This search looks for the biaxial strain in the (001) plane that gives Cu3AsS4 (P-43m) a maximum zone-centre phonon frequency without LO shift of 322.6 cm⁻¹, within 0.4 cm⁻¹. Each run is a calculation with PBEsol in the unnamed code. Runs were possible at a fixed set of values, namely 0, +0.8, +1.6 and +2.4 %.

At +1.6 %, the first calculation yields 325.6 cm⁻¹.
The value is too high. One run cannot tell us the direction, so we try +0.8 % next. The result is 328.3 cm⁻¹.
By a linear estimate, the target lies near +2.49 %. The next run uses the closest setting, +2.4 %. It returns 322.7 cm⁻¹.
The value falls within the tolerance. With three runs, the search is complete.